We search for the strain along [001] under uniaxial stress that brings the mean nearest-neighbour distance of GaAs (zinc blende) to 2.460 Å ± 0.001 Å, using Tersoff in LAMMPS. Runs are restricted to -1.5, 0, +1.5 and +3 %, with no intermediate settings possible.

Starting from 0 % gives 2.448 Å. The search moves to +1.5 %, because the value is too low and stretching a crystal usually moves its atoms apart. The result there is 2.453 Å.

The last two runs, joined by a straight line, point to about +3.6 %. At +3 %, the nearest setting available, the result is 2.460 Å. The tolerance is met, and the search concludes.